For ZrHfN (Cmmm), the biaxial strain in the (100) plane is to be found at which the density equals 9.90 g/cm³ within 0.03 g/cm³. To this end, a series of calculations is performed in VASP 6.6.1 with PBE. Runs were possible at -3.6, -2.4, -1.2 and 0 % only, and the discussion below is confined to these settings.

As a starting point, the calculation at −2.4 % gives 10.26 g/cm³.

At 0 %, the calculation gives 9.91 g/cm³. This setting was selected because the preceding value was too high and because stretching a crystal usually lowers its density. This lies within the tolerance, and the search therefore ends after two runs.